The question is: what biaxial strain in the (110) plane brings the volume per atom of TiN (rock salt) to 10.04 Å³, to within 0.03 Å³? The calculations use RPBE in VASP. For this question, the set of allowed settings is fixed: -2, -1, 0, +1 and +2 %.

Run 1 is at +1 % and gives 9.92 Å³. At this point the result is too low. It is known that stretching a crystal usually gives it more volume. Applying this, the next setting is +2 %, and the run gives 10.06 Å³. The result meets the target of 10.04 Å³ within the tolerance. The search stops here.